# Static permittivity of Sr2TiSnO6 (I4/m) as a function of biaxial strain in the (100) plane

We want to know the biaxial strain in the (100) plane at which Sr2TiSnO6 (I4/m) has a static permittivity of 29.8, to within 0.1. The runs below were done with PBEsol in VASP. Keep in mind that runs exist for -1.5, -1, -0.5 and 0 % only.

The search begins with a run at 0 %. The result is 30.8. With the first run at the edge of the range and its value too high, there is just one direction left. We continue with -0.5 % and obtain 30.0. The last step went the right way but not far enough, so the next run is at -1 %, further on. It gives 29.4. The target of 29.8 lies between the results for -1 % and -0.5 %, two neighbouring settings, and neither comes close enough. The best available is -0.5 % at 30.0. Interpolating linearly between them puts the target at roughly -0.67 %.